At which biaxial strain in the (001) plane does the volume per atom of NbPt2Mo (Pm) reach 15.220 Å³, within 0.030 Å³? Calculations with PBEsol in VASP 6.6.1 answer this. The calculations are limited to -2, -1, 0, +1 and +2 %.

The first run, at 0 %, gives 15.455 Å³.

Because stretching a crystal usually gives it more volume, a result that is too high points to -2 %. That run gives 15.209 Å³.

That matches 15.220 Å³ within tolerance, so the search stops here, after two runs.